# Finding a crystal with a given effective hole mass among crystals of three elements

The aim is to find which of 13 crystals of three elements has an effective hole mass of 0.721 mₑ, within 0.030 mₑ. The effective hole mass is calculated with optB88-vdW in SIESTA 5.4.2, one candidate at a time. Structural relaxation was carried out in advance with PBE+D3(BJ), and the values were calculated for those structures. Earlier calculations provide the minimum direct gap for every candidate. These values are collected in the following table.

| candidate | structure | minimum direct gap (eV) |
|---|---|---|
| W4S3O5 | Cm | 1.330 |
| HfSnSe4 | P-3m1 | 1.010 |
| AlB7N8 | P-6m2 | 2.718 |
| Hf4Se5S3 | Cm | 0.428 |
| SiGeN2 | P3m1 | 1.532 |
| In3Se2S | Cm | 0.439 |
| WSeS | P-3m1 | 1.749 |
| Sn4SeS7 | Pm | 1.269 |
| GaInSe2 | P6_3mc | 0.370 |
| Hf2SeS3 | P3m1 | 1.361 |
| W2TeSe3 | P3m1 | 1.150 |
| Sn3Se4S2 | Cm | 0.691 |
| MoSeS | P-6m2 | 0.999 |

Earlier results for crystals of three elements show that those with a larger minimum direct gap mostly have a larger effective hole mass. This trend guides the choice of the next candidate.

Starting with Hf2SeS3, we obtain 0.299 mₑ.

The value is below the target. The next candidate therefore has a larger minimum direct gap: WSeS, at 1.749 eV, gives 0.735 mₑ.

This crystal is therefore the one that was looked for, and the search ends here.